The lattice parameter c of CsRbPb2I6 (P4/mmm) was to be brought to 11.9731 Å, within 0.0400 Å, by choosing the pressure. Each run used PBEsol in GPAW 26.7.0. Runs were possible only at 0, 1.5, 3, 4.5 and 6 GPa.

A first calculation at 0 GPa returned 12.5101 Å. The value so far was too high. Since pressure usually shortens the lattice parameters, the next run used 3 GPa, which gave 11.9955 Å. This was within the tolerance, and the search for 11.9731 Å ended after two runs.